**Screen of films with (001) faces by electron affinity**

Among 10 films with (001) faces, one with an electron affinity within 0.1 eV of 3.1 eV is sought. Calculations with r2SCAN in GPAW are run for one candidate at a time.

From earlier calculations, the candidates have the following values of the band gap.

```
candidate,crystal structure,film,band gap (eV)
Ag4WO4(001),I4/mmm,7.3 Å,0.149
AuTeI(001),P2_1/c,14.3 Å,1.127
CaSe(001),rock salt,5.9 Å,2.950
SrH2(001),Pnma,14.4 Å,3.575
GeSn(001),Pmma,"6.2 Å, H-capped",0.944
SiSn(001),Pmma,"12.2 Å, H-capped",0.559
KHgSe(001),C2/m,7.2 Å,1.226
SnS2(001),Fd-3m,5.3 Å,1.598
PbF2(001),Pnma,11.5 Å,4.836
YNbO4(001),P2/c,7.9 Å,4.018
```

The choice of candidates follows a pattern seen in earlier results for films with (001) faces: a larger band gap mostly comes with a smaller electron affinity. First in line is Ag4WO4(001), with an electron affinity of 4.9 eV. The result exceeds the target. Moving to a larger band gap, the next candidate is CaSe(001) (2.950 eV), which gives 2.2 eV. Following a straight line through the previous two results, a band gap of about 2.016 eV should hit the target. The candidate nearest to that is SnS2(001) (1.598 eV), giving 4.6 eV. After three runs, the search ends without a match. Judging from the computed results and the search rule, the band gap of the wanted crystal is expected to lie between 1.598 eV and 2.950 eV. No remaining candidate has a band gap in that interval. The closest result was that of CaSe(001), with 2.2 eV.